The question is which biaxial strain in the (010) plane gives Mn3Cd2O8 (C2/m) a maximum atomic spin moment of 2.880 μB, within 0.003 μB. Runs at several settings with PBEsol+U in SIESTA answer it. The crystal structures had been relaxed with LDA before these calculations. For reference, the available settings are -3, -1.5, 0, +1.5 and +3 %, and no others.

A first run is made at 0 %. The result is 2.923 μB. That lies too high. To see how the value responds, a second run follows at +3 %, giving 2.995 μB. A linear estimate based on the two most recent runs points to about -1.8 %. Running at the nearest setting, -1.5 %, gives 2.890 μB. The target is still ahead in the same direction. A run at -3 % gives 2.882 μB. That is close enough to the target of 2.880 μB, and the search stops here.